## ZrW2Mo (P2/m): finding the pressure that gives a chosen volume per atom

Which pressure brings the volume per atom of ZrW2Mo (P2/m) to 15.81 Å³, within 0.06 Å³? Calculations with EAM, carried out in LAMMPS 22 Jul 2025, settle this. Only the settings 0, 5, 10 and 20 GPa can be computed.

Starting at 0 GPa, we obtain 17.00 Å³. The value so far is too high. It is known that pressure lowers the volume per atom. The next setting is therefore 10 GPa, on the side this points to. It gives 16.34 Å³.

A linear estimate from the last two runs puts the target near 18.0 GPa. We run at 20 GPa, the closest available setting, and obtain 15.80 Å³. The result of 15.80 Å³ at 20 GPa meets the target. In total, three runs were needed.